Which of the crystals that contain niobium has the wanted minimum direct gap

Which of 13 crystals that contain niobium has a minimum direct gap of 4.2 eV, within 0.1 eV? The minimum direct gap is calculated with r2SCAN in VASP, one candidate at a time. For the candidates, earlier calculations provide the formation energy listed here.

| candidate | formation energy (eV/atom) |
|---|---|
| YScTaNbO8 (P2) | -3.489 |
| La2TaNbO8 (P2) | -3.524 |
| YNbO4 (I-4m2) | -3.384 |
| TaNbO5 (P1) | -2.971 |
| Rb2TaNbO6 (Fm-3m) | -2.792 |
| TaNbH2O6 (R3) | -2.141 |
| K6TaNbSe8 (R3) | -1.327 |
| NbRhSn (half-Heusler) | -0.579 |
| LuNbSiGeO8 (I-4m2) | -2.884 |
| NbInO4 (P2/c) | -2.557 |
| NbVBi2O8 (I-4m2) | -2.185 |
| NbSn2BiO6 (Amm2) | -1.788 |
| Lu2NbAlO7 (Cm) | -3.480 |

Among crystals that contain niobium, a higher formation energy has mostly gone with a smaller minimum direct gap in earlier results. The search uses this as a guide. First, NbSn2BiO6 is calculated, giving 2.8 eV. Too low. Next comes TaNbO5, whose formation energy is lower at -2.971 eV/atom, and it gives 3.2 eV. Since the result is too low, La2TaNbO8 is chosen for its lower formation energy (-3.524 eV/atom). It gives 4.2 eV. This matches the target of 4.2 eV within the tolerance, and after three runs the crystal sought has been found.